### Screening crystals of space group Imm2 that contain antimony by maximum zone-centre phonon frequency without LO shift

Among 9 crystals of space group Imm2 that contain antimony, one with a maximum zone-centre phonon frequency without LO shift of 180.4 cm⁻¹ is sought. The tolerance is 8.0 cm⁻¹. Candidates are calculated one after the other with MACE-MPA-0 in MACE 0.3.16.

Earlier calculations give the mean nearest-neighbour distance of each candidate. The table lists them.

\begin{tabular}{lr}
\hline
candidate & mean nearest-neighbour distance (Å) \\
\hline
Al3SbAsP & 2.47 \\
Rb2La2Sb2O & 2.83 \\
GaIn4Sb5 & 2.79 \\
GaIn2BiSb2 & 2.80 \\
GaSbTe2Se & 2.97 \\
Ga3Sb2N & 2.23 \\
GaIn2Sb3 & 2.75 \\
ScSbTe2Se & 2.92 \\
Al3Sb2As4P & 2.52 \\
\hline
\end{tabular}

Among crystals of space group Imm2 that contain antimony, a larger mean nearest-neighbour distance mostly goes with a lower maximum zone-centre phonon frequency without LO shift. Earlier results show this. The choice of candidate follows from it.

The first candidate is GaIn4Sb5. Its maximum zone-centre phonon frequency without LO shift comes out at 191.6 cm⁻¹.

Too high. The next pick is GaIn2BiSb2, whose mean nearest-neighbour distance is larger, at 2.80 Å. The result is 184.8 cm⁻¹.

GaIn2BiSb2 reaches the target of 180.4 cm⁻¹ with 184.8 cm⁻¹. That took two runs.